This section looks for the share of Se replaced by Te at which the formation energy of Pt2SnSe4S2 (single layer) comes to -0.41 eV/atom (to within 0.01 eV/atom). The calculations use r2SCAN in VASP 6.6.1. Runs are possible at 0, 25, 50, 75 and 100 % and at no other settings.

At 75 %, the starting point, the result is -0.38 eV/atom. Too high, then. Since one run alone does not indicate the direction, we make a second at 100 % and obtain -0.36 eV/atom.

Since the last step took us the wrong way, the next run is on the other side, at 50 %. It yields -0.41 eV/atom. The result falls within the tolerance, so no further runs are needed. In all, three runs were made.